The question is at which strain along [100] under uniaxial stress the density of AlGaAsP (Cm) comes to 3.731 g/cm³, within 0.004 g/cm³. It is settled by GFN1-xTB calculations run in tblite 0.8.0. The settings open to us are limited to -1.5, 0, +1.5 and +3 %.

First run at 0 % gives 3.785 g/cm³.

Next run: +3 %, chosen because the value is too high and stretching a crystal usually lowers its density. It gives 3.730 g/cm³.

This is within the tolerance, so the search ends.

Between the runs, exactly 3.731 g/cm³ corresponds to about +2.95 %.